**SnPbTe2 (P4/mmm): volume per atom against share of Te replaced by Se**

At which share of Te replaced by Se does SnPbTe2 (P4/mmm) have a volume per atom of 27.6 Å³, within 0.2 Å³? To be answered by PBEsol calculations in VASP. Runs are available only at 0, 25, 50, 75 and 100 %.

First run at 75 % gives 28.8 Å³. Above target, direction unknown from one point. Second run at 50 % gives 30.1 Å³. Estimate by straight line: 98 %. Next run at 100 %: 27.5 Å³. This is within the tolerance around the target of 27.6 Å³, so the search ends here after three runs.